### Target maximum zone-centre phonon frequency without LO shift among crystals that contain scandium

This page records a search among 9 crystals that contain scandium for a maximum zone-centre phonon frequency without LO shift of 204.5 cm⁻¹, with a tolerance of 20.0 cm⁻¹. Each candidate is calculated in turn with PET-OMat-S in UPET 0.3.1. The table below lists the volume per atom for each candidate, taken from earlier calculations.

| candidate | structure | volume per atom (Å³) |
|---|---|---|
| Y2ScInN4 | P4mm | 13.60 |
| Y6ScInN8 | R-3m | 14.10 |
| Sc2FeRuO6 | R3 | 11.31 |
| Sc2GaIn2N5 | R3m | 11.79 |
| ScCu2 | I4/mmm | 15.15 |
| Y2Sc3InSb6 | Cm | 27.80 |
| ScVB2 | P2_1/m | 10.96 |
| Sc5In2N7 | C2/m | 11.95 |
| ScRu2BiO6 | P4/mmm | 12.24 |

The choice is guided by earlier results for crystals that contain scandium, in which candidates with a larger volume per atom mostly have a lower maximum zone-centre phonon frequency without LO shift.

The search begins with ScVB2, giving 790.5 cm⁻¹. This is above the target, so we move to a crystal with a larger volume per atom, namely Y2Sc3InSb6 (27.80 Å³), which gives 208.5 cm⁻¹. This is the crystal we were looking for, so the search ends here.